Matching a target bulk modulus among crystals that contain calcium

Among 11 crystals that contain calcium, we look for a crystal whose bulk modulus equals 100.46 GPa within 5.00 GPa. Each candidate is calculated in turn with SevenNet-l3i5 in SevenNet.

Earlier calculations provide the formation energy for every candidate, as the following table shows.

```
candidate                  formation energy (eV/atom)
CaZn3O4 (Amm2)                                 -1.731
CaFeH3 (cubic perovskite)                      -0.302
BaCaH4 (Pmn2_1)                                -0.483
CaNb2PbO6 (P4/mmm)                             -2.290
SrCaSn2Se6 (Fm-3m)                             -0.608
Ca6SiGeO2 (P4/mmm)                             -1.522
CaSc2ZrO6 (R3)                                 -3.375
BaCa2PbO (P4/mmm)                              -1.406
Ca4Mg3Ge4Pb (P-43m)                            -0.462
CaTaNb2O6 (Amm2)                               -2.226
Ca2MgZn3O6 (R3)                                -2.068
```

In earlier results for crystals that contain calcium, the bulk modulus is mostly lower where the formation energy is higher. This guides which candidate we examine next.

1. A first calculation for Ca6SiGeO2 gives 69.96 GPa.
2. Since the result is too low, the next candidate has a lower formation energy. For Ca2MgZn3O6 (-2.068 eV/atom), we obtain 98.40 GPa.

This crystal is the one sought, and the search ends.